Looking among 9 crystals of three elements for a density of 5.59 g/cm³ within 0.10 g/cm³. Density is calculated for one candidate at a time, with optB88-vdW in SIESTA.

The candidates, with mean atomic mass as already known:

\begin{tabular}{lr}
\hline
candidate & mean atomic mass (u) \\
\hline
Hf3Ge3N8 (Pm) & 62 \\
PdPtTe2 (R3m) & 139 \\
HfGeO4 (P2/c) & 53 \\
TaPtSe4 (P-3m1) & 115 \\
MoTeSe (P-6m2) & 101 \\
Nb3MoSi8 (P2/m) & 50 \\
Mn2TeSe (P-6m2) & 79 \\
YNiBi (half-Heusler) & 119 \\
LuZnSn (half-Heusler) & 120 \\
\hline
\end{tabular}

The choice is guided by earlier results for crystals of three elements: where the mean atomic mass is higher, the density is mostly higher. First candidate: Hf3Ge3N8, density 6.86 g/cm³. This is too high, so a crystal with a lower mean atomic mass is taken next: Nb3MoSi8, whose mean atomic mass is 50 u. It gives 5.59 g/cm³. This crystal lies within tolerance of the target, and the search is complete.